## Determination of the strain along [001] under uniaxial stress at which Hf2Cu (I4/mmm) attains a target Fermi velocity

It was to be determined at which strain along [001] under uniaxial stress the Fermi velocity of Hf2Cu (I4/mmm) comes to 4.174 ×10⁵ m/s within 0.005 ×10⁵ m/s. Calculations were performed with VASP at the PBEsol level. Calculations can be performed only at the following settings: -1.2, 0, +1.2 and +2.4 %.

The first run, at -1.2 %, gave 4.074 ×10⁵ m/s.

A value below the target was obtained in the first run, which used a setting at one end of the range. The search is therefore continued on the one remaining side, with 0 %. The result is 4.097 ×10⁵ m/s.

The previous change proved too small. Proceeding in the same direction, a run at +2.4 % was carried out and yielded 4.175 ×10⁵ m/s.

The tolerance is met, and the search is concluded with three runs in total.